This section looks for the biaxial strain in the (0001) plane that gives LiNbO2 (P6_3/mmc) a strain normal to the plane of 0.28 %, within 0.05 %. All runs use PBEsol in Quantum ESPRESSO. Calculations are available only at -1.5, -0.75, +0.75 and +1.5 %.

The starting point is +1.5 %. There the value is -0.50 %. A result that is too low calls for a change of setting. The change is chosen because a crystal that is stretched in a plane usually gets thinner across it. +0.75 % is taken next. It yields -0.26 %. The last two runs define a straight line. It meets the target at about -0.94 %. The next run is at -0.75 %, the nearest available setting, and gives 0.26 %. The tolerance is met. The search took three runs in total.